Search over strain along [010] under uniaxial stress for a target transverse strain of Si3SnO8 (C2/m)

Calculations with rigid-ion Morse in LAMMPS were used to find the strain along [010] under uniaxial stress giving Si3SnO8 (C2/m) a transverse strain of -0.580 %, within 0.070 %. Only the settings -2, -1, +1 and +2 % were available for the runs.

A first run at -1 % gave 0.334 %.

The next setting, +1 %, was chosen on the side indicated by the fact that a crystal that is stretched in one direction usually shrinks across it, as the value so far was too high. It gave -0.319 %.

The last two runs, joined by a straight line, met the target near +1.8 %. The next run used +2 %, as near as was available, and gave -0.617 %.

The search closed at +2 %, where the value of -0.617 % met the target of -0.580 %.